An ionisation energy of 4.19 eV, to within 0.07 eV, is sought among 10 films with (110) faces that contain antimony. One candidate at a time is calculated with PBEsol in the unnamed code. Values of the mean nearest-neighbour distance are available for all candidates from earlier calculations. They are set out in the following table.

\begin{tabular}{lrrr}
\hline
candidate & crystal structure & film & mean nearest-neighbour distance (Å) \\
\hline
SrCaSbI(110) & P4/mmm & 13.2 Å & 3.16 \\
Mg2SbN3(110) & Cmc2\_1 & 5.1 Å & 1.97 \\
AlGa2Sb3(110) & C222\_1 & 11.6 Å & 2.67 \\
Be5Sn5Sb4P6(110) & – & 10 Å, Sb at the surface & 2.28 \\
ScPdSb(110) & half-Heusler & 8.9 Å & 2.64 \\
In5Sb2As3(110) & – & 11 Å, Sb at the surface & 2.64 \\
GaAlSb2(110) & I-42d & 8.7 Å & 2.64 \\
Sr2MgSb2(110) & Cmc2\_1 & 9.2 Å & 2.95 \\
AlSb(110) & zinc blende & 10.9 Å & 2.65 \\
Ga3Sb2As(110) & Cmc2\_1 & 4.1 Å & 2.47 \\
\hline
\end{tabular}

Earlier results for films with (110) faces that contain antimony show that a larger mean nearest-neighbour distance mostly goes with a lower ionisation energy. This is used to guide the choice of candidates.

The search is begun with GaAlSb2(110), for which 4.71 eV is obtained. The value exceeds the target. Next, Sr2MgSb2(110) is chosen for its larger mean nearest-neighbour distance (2.95 Å), and 3.12 eV is obtained. By a straight line through the last two points, the target lies near a mean nearest-neighbour distance of 2.74 Å. AlGa2Sb3(110), with 2.67 Å, comes closest and gives 4.60 eV. On the basis of the results obtained and the rule by which the search was guided, the wanted crystal is expected to have a mean nearest-neighbour distance between 2.67 Å and 2.95 Å. No untried candidate falls within this range, and the search is therefore closed without a match. The closest result, 4.60 eV, was obtained for AlGa2Sb3(110).